# Tuning the mean nearest-neighbour distance of NbAlRu2 (P4/mmm) by biaxial strain in the (100) plane

We seek the biaxial strain in the (100) plane for which the mean nearest-neighbour distance of NbAlRu2 (P4/mmm) equals 2.6716 Å within 0.0008 Å. The calculations are done with MACE-MPA-0 using MACE. Runs were possible only at the settings -1.5, -1, -0.5 and 0 %.

We begin at -1 %. The result is 2.6669 Å.
The value obtained so far is too low. Since stretching a crystal usually moves its atoms apart, the search moves to -0.5 %. This run gives 2.6720 Å.
The result is within the tolerance. No further runs are needed.
The exact target of 2.6716 Å would lie at roughly -0.539 %, by interpolation between the runs.